## Tuning the volume per atom of Co3MoSi3Ge (R3) by pressure

The question is which pressure brings the volume per atom of Co3MoSi3Ge (R3) to 12.202 Å³, within 0.020 Å³. It is answered with PET-OMat-S in UPET 0.3.1. Values are available at 0, 2, 4 and 6 GPa. Other settings have no entries.

At 6 GPa, the first run gives 12.074 Å³.
So far the result is too low. We know that pressure lowers the volume per atom. This points to 4 GPa, which gives 12.198 Å³.
The target is met within the tolerance. The search ends after two runs.